The question is which of 11 crystals that contain titanium reaches a quasiparticle mass enhancement of 1.33, with a tolerance of 0.01. PBEsol+DMFT calculations in w2dynamics 1.1.5 on the bands of Quantum ESPRESSO 7.5 test one candidate at a time. The structures used here had earlier been relaxed with r2SCAN. DMFT describes the paramagnet at 600 K. The following values of maximum lasting d-shell moment for the candidates come from earlier calculations.

```
candidate	structure	max. lasting moment of a d shell (μB)
TiSe2	rutile	0.04
TiW	Cmmm	0.23
TiGa5Fe2	I4/mmm	1.74
Zr2HfTiN2	Amm2	0.08
TiIrSi	P-62m	0.14
TiSe2	I4_1/amd	0.07
NaTi2O4	Imm2	0.11
Sc7Ti	P-6m2	0.55
TiAlMo2C2	P6_3/mmc	0.11
Ti2WMoSi4	Pmm2	0.12
Ti3NO2	P-3m1	0.42
```

Within crystals that contain titanium, maximum lasting d-shell moment and quasiparticle mass enhancement mostly rise together in earlier results, with a larger maximum lasting d-shell moment giving a larger quasiparticle mass enhancement. This guides which candidate comes next.

First up is TiSe2 (rutile), with a result of 1.11.

That is too low, so a crystal with a larger maximum lasting d-shell moment comes next: TiIrSi, with 0.14 μB. It gives 1.13.

The result is too low. Next is TiW, whose maximum lasting d-shell moment is larger at 0.23 μB, and it gives 1.14.

Too low, so the search moves to a larger maximum lasting d-shell moment. Ti3NO2, at 0.42 μB, gives 1.43.

The results and the rule behind the search point to a maximum lasting d-shell moment between 0.23 μB and 0.42 μB, and none of the untried candidates lies within that range. Of the crystals computed in four runs, Ti3NO2 came closest, at 1.43.